# Tuning the mean nearest-neighbour distance of WMo3S8 (single layer) through the biaxial strain in its plane

For WMo3S8 (single layer), we search for the biaxial strain in its plane that gives a mean nearest-neighbour distance of 2.3965 Å, within 0.0010 Å, using LDA as implemented in GPAW. We compute this quantity only at 0, +0.8, +1.6 and +3.2 %.

A first calculation at 0 % gives 2.3761 Å.
With the current value too low, we turn to +0.8 %, because stretching a crystal usually moves its atoms apart. This run yields 2.3809 Å.
A linear estimate from the last two runs puts the target near +3.40 %, so we run at +3.2 %, the closest available setting, and obtain 2.3966 Å.
This run satisfies the tolerance and completes the search.